At which biaxial strain in the (0001) plane does the density of WMoN2 (P3m1) reach 12.714 g/cm³? A deviation of 0.030 g/cm³ is allowed. The runs use PBE in VASP. The settings at which a calculation may be performed are restricted to -3, -2, -1 and 0 %.

At 0 %, the first run yields 12.516 g/cm³.
So far the result was too low. It is known that stretching a crystal usually lowers its density. That pointed to -1 % as the next setting. The run gave 12.699 g/cm³.
The target is 12.714 g/cm³, and this is within the tolerance. We stop here.